### Adjusting the biaxial strain in the (001) plane to bring MgSe (zinc blende) to a target strain normal to the plane

Aim: find the biaxial strain in the (001) plane at which MgSe (zinc blende) has a strain normal to the plane of -4.2 % (tolerance 0.4 %). Method: HSE06, run in VASP. The available settings are -3, -1.5, +1.5 and +3 %. No runs are possible between or beyond them.

First run at -1.5 %: 2.0 %. +1.5 % next, because the value is too high and a crystal that is stretched in a plane usually gets thinner across it. Result: -2.1 %.

The last two runs, joined by a straight line, meet the target at roughly +3.0 %. Using +3 %, the nearest available, gives -4.4 %. Inside the tolerance, so search finished. Total: three runs.